## Tuning the band gap of Al2GaInSb4 (Pmm2) by pressure

At what pressure would the band gap of Al2GaInSb4 (Pmm2) reach 0.48 eV, within 0.01 eV? Calculations with PBE in CP2K were used to find out. Only a fixed set of settings was available for the simulations: 0, 1, 2, 3 and 4 GPa.

The search began at 1 GPa, which gave 0.42 eV.

Too low, and with only one point the direction was unknown. A second run at 2 GPa gave 0.48 eV. That settled it. The result lay within the tolerance, and two runs had been enough.